The aim was to find the pressure that brings the volume per atom of Ge3N4 (I-43d) to 11.323 Å³, within 0.020 Å³. The calculations used SevenNet-0 in SevenNet 0.13.0. The calculations are limited to 0, 2, 4 and 6 GPa.

The first run, at 0 GPa, gave 11.585 Å³.
So far the result is too high. It is known that pressure lowers the volume per atom. The search therefore moves to 2 GPa. There the value is 11.451 Å³.
From the last two runs, a linear estimate puts the target at about 3.9 GPa. The run at the nearest setting, 4 GPa, yielded 11.322 Å³.
This lies within the tolerance of the target value. No further runs are needed.